Using rev-vdW-DF2 in CP2K, we go through 13 crystals that contain sulfur one by one, looking for a minimum direct gap of 0.592 eV within 0.040 eV. From earlier calculations, the mean nearest-neighbour distance is already known for every candidate:

| candidate | structure | mean nearest-neighbour distance (Å) |
|---|---|---|
| Mo4Se5S3 | P3m1 | 2.49 |
| K2SnAs2S6 | P-3 | 2.50 |
| OsAsS | P2_1/c | 2.37 |
| Zr4Se7S | Pm | 2.67 |
| ZrHf3S8 | P2/m | 2.53 |
| Ge8Se7S | Pm | 2.58 |
| AuBS2 | I-42d | 2.09 |
| Al2CdS4 | I-4 | 2.31 |
| Hf4Se7S | P3m1 | 2.66 |
| LiNbS2 | P6_3/mmc | 2.52 |
| SrSnS3 | R3m | 2.80 |
| Mo2SeS3 | P2_1/m | 2.44 |
| Mo2SeS3 | Pmn2_1 | 2.44 |

Earlier results for crystals that contain sulfur show that those with a larger mean nearest-neighbour distance mostly have a smaller minimum direct gap, which helps choose where to look next. To start, we calculate Hf4Se7S and get 1.254 eV. The value lies above the target, and SrSnS3, whose mean nearest-neighbour distance of 2.80 Å is larger, is tried next. The result is 0.570 eV. That fits the target of 0.592 eV, so this crystal is the answer.